How the biaxial strain in the (001) plane was adjusted to set the band gap of Al3AsP2 (Imm2)

We searched for the biaxial strain in the (001) plane at which Al3AsP2 (Imm2) had a band gap of 1.493 eV, allowing a deviation of 0.002 eV. All runs used PBE in GPAW 26.7.0. We could only run calculations at 0, +0.8, +1.6 and +2.4 %, so we limited the search to these settings.

Our first run was at 0 %. It gave 1.499 eV. We had started at one end of the range, and the result there was already too high. Because no setting lay further out on that side, the search could only continue in the other direction. The next run used +0.8 % and returned 1.494 eV. That was close enough, and the search ended here.